The aim is to find, among 13 crystals of space group Fm-3m, one with a band gap of 8.4 eV, within 0.3 eV. Candidates are calculated one by one with rSCAN in Quantum ESPRESSO. The crystal structures were relaxed beforehand with r2SCAN. Each candidate's mean atomic mass is known in advance and listed below.

| candidate | mean atomic mass (u) |
|---|---|
| RbKMg2F6 | 29 |
| NaPF6 | 21 |
| CsRbCd2Br6 | 92 |
| WMoO6 | 47 |
| Ba2ZrTiO6 | 51 |
| Sr2ZnWO6 | 52 |
| Ta3W | 182 |
| WMo3 | 118 |
| Rb2PtI6 | 125 |
| Na2PtI6 | 111 |
| Cs3YBr6 | 97 |
| V3W | 84 |
| RbKCd2F6 | 46 |

Earlier results for crystals of space group Fm-3m show that a higher mean atomic mass mostly goes with a smaller band gap. This guides the choice.

The first run, on RbKCd2F6, yields 3.8 eV. This is too low, so the next candidate has a lower mean atomic mass: NaPF6, at 21 u. It gives 8.4 eV. This crystal is the one sought, and the search ends.